The question for this entry: which of 9 crystals of space group C2/m has an effective hole mass of 0.4 mₑ, within 0.1 mₑ? We calculate the effective hole mass with PBEsol in Quantum ESPRESSO 7.5, one candidate at a time.

The table below lists the minimum direct gap of each candidate, taken from earlier calculations.

```
candidate,minimum direct gap (eV)
LaTaPb2O6,1.897
CaMgC2N4,4.198
HfSi3O8,3.428
Ca3V2O8,3.567
Li2CdGeO4,2.176
Pb2OF5,1.453
Rb2CaHfSe4,1.024
ZrHf2TiO8,2.540
NaN3,4.344
```

Among crystals of space group C2/m, a larger minimum direct gap mostly goes with a larger effective hole mass, according to earlier results. This tells us where to look first. For CaMgC2N4, the first candidate, the effective hole mass is 1.1 mₑ. Too high. The next candidate is ZrHf2TiO8, with a smaller minimum direct gap of 2.540 eV, and it gives 2.2 mₑ. The value for ZrHf2TiO8 moved the wrong way, which shows that the minimum direct gap is not the whole story. We keep going. To bring the value down we choose a smaller minimum direct gap: Rb2CaHfSe4 has 1.024 eV and gives 0.4 mₑ. That is close enough to 0.4 mₑ, and this crystal is the one we were after.